The defect formation energy of copper interstitials in crystals that contain carbon: a search for a wanted value

Here we search 15 copper interstitials in crystals that contain carbon for a defect formation energy of 1.47 eV, allowing 0.10 eV. The calculations use PET-OMat-S in UPET and treat one candidate at a time.

The table below summarizes the maximum shift of a host atom of each candidate, taken from earlier calculations.

```
candidate  crystal structure                             defect  max. shift of a host atom (Å)
TaWSi2C4                P3m1  Cu interstitial, cell of 33 atoms                           0.23
Y2CS                    R-3m  Cu interstitial, cell of 29 atoms                           0.24
CaCN2                   R-3m  Cu interstitial, cell of 33 atoms                           0.17
Si4SnC5                 P3m1  Cu interstitial, cell of 31 atoms                           0.14
Si3Ge2C                 P3m1  Cu interstitial, cell of 37 atoms                           1.26
TiSi3C4                  R3m  Cu interstitial, cell of 33 atoms                           0.14
Ge2PbC3                 P3m1  Cu interstitial, cell of 25 atoms                           0.29
Si6SnC                 P-42m  Cu interstitial, cell of 33 atoms                           2.07
WSiC2                 P6_3mc  Cu interstitial, cell of 33 atoms                           0.77
SiC                     Imm2  Cu interstitial, cell of 31 atoms                           1.16
Si5Ge5SnC                 Pm  Cu interstitial, cell of 25 atoms                           1.28
SnC                      R3m  Cu interstitial, cell of 33 atoms                           0.12
Si13C3                    Pm  Cu interstitial, cell of 33 atoms                           0.54
MoSi2C3                 P3m1  Cu interstitial, cell of 25 atoms                           0.18
Si6GeC5                   Cm  Cu interstitial, cell of 25 atoms                           0.51
```

The choice is guided by what earlier results show for copper interstitials in crystals that contain carbon. Within this group, a larger maximum shift of a host atom mostly comes with a lower defect formation energy.

The first candidate is the Cu interstitial in CaCN2, and its defect formation energy comes out as 2.91 eV.

That lies above the target, so we look for a larger maximum shift of a host atom. The choice is the Cu interstitial in WSiC2, whose maximum shift of a host atom is 0.77 Å, and the result is 1.45 eV.

That matches the target of 1.47 eV, so this is the crystal we wanted, and the search is complete after two runs.